Screening crystals that contain gallium for a target band gap

Target: a band gap of 0.472 eV, within 0.100 eV. Candidates: 14 crystals that contain gallium. Method: r2SCAN+rVV10 in VASP, one candidate at a time. The crystal structures were relaxed with r2SCAN before these calculations.

Candidates and their known mean atomic mass:

\begin{tabular}{lrr}
\hline
candidate & structure & mean atomic mass (u) \\
\hline
Ga2In2Te3Se & Fmm2 & 103.9 \\
GaCuHg2Te4 & I-4 & 130.6 \\
Ga2In4As3P3 & P3m1 & 76.4 \\
Sc2GaCu & P4/mmm & 55.8 \\
LuGa3Te4 & I422 & 111.8 \\
AlGaIn2O6 & Cm & 42.2 \\
Al5GaAs3P3 & P3m1 & 43.5 \\
Ga4As3P & P-43m & 66.8 \\
Ga5As4P & Imm2 & 67.9 \\
GaInCdSe4 & P222 & 87.5 \\
AlGaS3 & Cc & 38.6 \\
LiGaO2 & Pna2\_1 & 27.2 \\
GaPt6Sb & P4/mmm & 170.2 \\
GaInAg2O4 & P-3m1 & 58.0 \\
\hline
\end{tabular}

In earlier results for crystals that contain gallium, the mean atomic mass and the band gap mostly move in opposite directions. A higher mean atomic mass points to a smaller band gap. This guides the search.

Candidate 1 is GaPt6Sb, with a result of 0.000 eV. This is too low. So a crystal with a lower mean atomic mass is next: GaCuHg2Te4, with 130.6 u. It gives 0.000 eV. Below the target, so we move to a lower mean atomic mass. LuGa3Te4 has 111.8 u and gives 0.000 eV. The result is below the target. Next is GaInCdSe4, whose mean atomic mass is lower, at 87.5 u. It gives 1.289 eV. A straight line through the last two results points to a mean atomic mass of about 102.9 u. So Ga2In2Te3Se, with 103.9 u, is next. This gives 0.451 eV. This crystal is the match. The search took five runs.